At what biaxial strain in the (010) plane is the volume per atom of Si2GeSn (Pm) equal to 25.79 Å³, within 0.08 Å³? PET-MAD-S 1.6 calculations in UPET 0.3.1 give the answer. The search is limited to 0, +1.5, +3 and +4.5 %, as runs at other settings are not possible.

The search starts at 0 %, with a result of 24.22 Å³.

The value so far is too low. Since stretching a crystal usually gives it more volume, the next setting is +3 %. It gives 25.27 Å³.

A straight line through the last two runs reaches the target at about +4.5 %. The nearest available setting is +4.5 %, which gives 25.83 Å³.

This meets the target of 25.79 Å³ within the tolerance, and the search ends after three runs.